# Search among crystals of space group I-42d for a chosen maximum zone-centre phonon frequency without LO shift

The aim is to find, among 12 crystals of space group I-42d, a crystal whose maximum zone-centre phonon frequency without LO shift is 700.8 cm⁻¹ to within 30.0 cm⁻¹. The maximum zone-centre phonon frequency without LO shift was computed with PBEsol in VASP, one candidate at a time.

The following table lists the mean nearest-neighbour distance of each candidate, taken from earlier calculations.

```
candidate	mean nearest-neighbour distance (Å)
CuPN2	1.76
AlCuS2	2.27
Cd2TeSe	2.69
LiInTe2	2.75
AlAgS2	2.32
CaLa2S4	2.87
Hg2TeSe	2.71
Ge2SiN4	1.77
InCuO2	2.06
GeS2	2.23
LiGaTe2	2.65
Si2GeC	2.04
```

In earlier results for crystals of space group I-42d, the mean nearest-neighbour distance and the maximum zone-centre phonon frequency without LO shift mostly move in opposite directions, so that a larger mean nearest-neighbour distance goes with a lower maximum zone-centre phonon frequency without LO shift. We use this to pick candidates.

The first candidate is Cd2TeSe, whose maximum zone-centre phonon frequency without LO shift comes out as 182.7 cm⁻¹. The result falls short of the target, which points to a crystal with a smaller mean nearest-neighbour distance. For Si2GeC, with 2.04 Å, the value is 701.4 cm⁻¹. The target of 700.8 cm⁻¹ is met by Si2GeC, with 701.4 cm⁻¹. The search needed two runs.